The biaxial strain in the (0001) plane needed for a given maximum zone-centre phonon frequency without LO shift of Al4Se3S (P3m1)

Here I looked for the biaxial strain in the (0001) plane that gives Al4Se3S (P3m1) a maximum zone-centre phonon frequency without LO shift of 477.6 cm⁻¹, allowing a deviation of 0.4 cm⁻¹. All runs used PBE+D3(BJ) in GPAW 26.7.0. Since the calculations can only be done at -1.5, -1, -0.5 and 0 %, the question really comes down to which of these settings gets closest.

Starting at 0 %, the value is 472.1 cm⁻¹. Starting at an extreme setting has a useful consequence here: the value was too low, so every remaining candidate lies on the same side. The next run used -1 % and returned 477.6 cm⁻¹. Since this is within the tolerance, the search is finished, with two runs in total.